Among 11 crystals that contain platinum, we looked for a crystal whose density of states near the Fermi level came to 0.29 states/eV per atom, to within 0.02 states/eV per atom, running r2SCAN+rVV10 in the unnamed code for one candidate at a time.

Earlier calculations had already given us the mean nearest-neighbour distance of all the candidates. They are listed here.

| candidate | mean nearest-neighbour distance (Å) |
|---|---|
| Pd4Pt2Si3 (Amm2) | 2.44 |
| Al4Pt3Ir (R3) | 2.56 |
| ZnPt (CsCl type) | 2.63 |
| Ni3PtGe4 (Pm) | 2.36 |
| Pt2TeSe2S (P3m1) | 2.52 |
| CoPtO2 (R-3m) | 1.92 |
| PtWSe4 (P3m1) | 2.53 |
| TaPtTe4 (P2/m) | 2.73 |
| NiPtSiGe (P2_1/m) | 2.36 |
| Ni3PtSi4 (Pm) | 2.30 |
| Ni3Pt (Cu3Au type) | 2.55 |

For crystals that contain platinum, earlier results suggested that when the mean nearest-neighbour distance was larger, the density of states near the Fermi level was mostly higher too. That steered the choice.

The first candidate was Ni3PtSi4, and its density of states near the Fermi level came out as 0.25 states/eV per atom. To bring the value up, the next pick had a larger mean nearest-neighbour distance. It was Ni3PtGe4, whose mean nearest-neighbour distance was 2.36 Å, and the result was 0.30 states/eV per atom. This was the crystal we wanted, so we stopped there.